Using MACE-MPA-0 in MACE 0.3.16, we calculated the longitudinal speed of sound of one candidate at a time, looking among 10 crystals that contain calcium for a value of 4.92 km/s within 0.10 km/s. From earlier calculations, the volume per atom was available for all candidates, as shown here.

| candidate | structure | volume per atom (Å³) |
|---|---|---|
| Ba2CaAs2 | Cmc2_1 | 36.733 |
| CaTi2PbO6 | Pmm2 | 13.796 |
| CaMnPBr | P4/mmm | 23.420 |
| CaZnCu4O6 | Pmm2 | 11.645 |
| K2Ca2BiAs | P4mm | 36.460 |
| CaNbAsO6 | P312 | 12.996 |
| Ba3CaRu2S9 | P-3m1 | 24.363 |
| CaCdAsI | Pmm2 | 38.440 |
| Ca3AsN | Pm-3m | 21.649 |
| Ca3Cd8 | Im-3m | 26.342 |

Earlier data on crystals that contain calcium showed a larger volume per atom mostly paired with a lower longitudinal speed of sound. The next candidate was chosen with this in mind. A first run was made for Ba2CaAs2, giving 3.37 km/s. The last value fell short of the target, so Ba3CaRu2S9, with its smaller volume per atom of 24.363 Å³, was calculated next, giving 4.32 km/s. The linear estimate from the last two runs was a volume per atom of about 16.550 Å³. Among the crystals left, CaTi2PbO6, at 13.796 Å³, was nearest, and its calculation gave 5.03 km/s. The last value exceeded the target, so Ca3AsN, with its larger volume per atom of 21.649 Å³, was calculated next, giving 6.27 km/s. The result for Ca3AsN moved away from the target, against the rule of thumb, so volume per atom was not all that counted. The search went on. Being too high, the result led to the choice of CaMnPBr, a crystal with a larger volume per atom of 23.420 Å³, which yielded 4.89 km/s. With the value inside the tolerance around the target of 4.92 km/s, this crystal was the answer, found after five runs.